# Finding a target mean nearest-neighbour distance for Ti3Co3Si2Ge (P-62m) by varying the share of Co replaced by Pt

We want to find the share of Co replaced by Pt at which Ti3Co3Si2Ge (P-62m) has a mean nearest-neighbour distance of 2.5197 Å, allowing 0.0050 Å either way. Each run is a calculation with PBE in CP2K. Runs are available at 0, 33.3, 66.7 and 100 % and at no other settings.

We start at 33.3 % and get 2.4236 Å. We are below the target, so we need a second point to see the trend. At 0 % we get 2.4208 Å. The last step took us further from the target, so we try 66.7 %, on the other side. It gives 2.4414 Å. Since the last step helped but fell short, the next run is at 100 %, further along. It gives 2.5187 Å. That result is close enough to 2.5197 Å, and we can stop.